Using VASP 6.6.1 with r2SCAN, we vary the pressure for MgZnSeS (P3m1) until its band gap comes to 2.49 eV, within 0.02 eV. Calculations can be done at 0, 1.5, 3 and 6 GPa only, which sets the resolution of the answer.

The first run, at 1.5 GPa, gives 2.59 eV. Too high, but a single run does not tell us the direction. At 0 GPa the result is 2.49 eV. This is within the tolerance, so the search stops here.